The goal is a band gap of 7.87 eV for BeO (wurtzite), with a tolerance of 0.03 eV, and the setting we vary is the pressure. Each run is a PW91 calculation in FLEUR. One thing to keep in mind: the structures were relaxed beforehand with a different method, PBEsol. Runs exist for 0, 3, 6 and 12 GPa. Those are the only settings we can pick from.

At 12 GPa, the first calculation comes out at 8.21 eV. So the opening run was at the edge of the range, and it gave too high a value. There is no room to go further out, which means every remaining candidate is on one side. We take 3 GPa next and get 7.81 eV. Somewhere between 3 GPa and 12 GPa the target must be reached, so we try 6 GPa next and get 7.95 eV. The search stops with no setting found. The two neighbours 3 GPa and 6 GPa bracket the target, 7.87 eV, but both results are outside the tolerance. We report 3 GPa as the closest, at 7.81 eV, and note that a straight line between the two results reaches the target at about 4.3 GPa.